The aim is to find, among 9 crystals that contain yttrium, a crystal with an effective electron mass of 0.49 mₑ, to within 0.03 mₑ. Each candidate is calculated in turn with LAK in VASP. The geometries come from an earlier relaxation with r2SCAN. I start from the band gaps of the candidates, which earlier calculations provide:

| candidate | structure | band gap (eV) |
|---|---|---|
| YAlIn2N4 | I-4 | 1.82 |
| YNbNi2Sn2 | R3m | 0.55 |
| LaYZr2O7 | Imma | 4.07 |
| LuYTaNbO8 | P2 | 4.12 |
| YScIn2N4 | Pm | 1.88 |
| LaYSc2O6 | P-3m1 | 3.77 |
| La2YAl3O9 | P4/mmm | 3.89 |
| LuYAl2O6 | R3 | 4.99 |
| Y2Zr2O7 | Fd-3m | 3.51 |

For crystals that contain yttrium, earlier results show band gap and effective electron mass mostly rising together: a larger band gap usually means a larger effective electron mass. I pick candidates accordingly. I start with LaYSc2O6, which gives 0.95 mₑ. Above the target, so the next candidate should have a smaller band gap. Y2Zr2O7, at 3.51 eV, gives 0.78 mₑ. The result is above the target. Next is YScIn2N4, whose band gap is smaller at 1.88 eV. It gives 0.31 mₑ. The search closes without a hit. Aiming at 0.49 mₑ, I expected the wanted band gap to fall between 1.88 eV and 3.51 eV, following the results so far and the search rule. No candidate left untried falls in that range. My closest result was 0.31 mₑ, for YScIn2N4.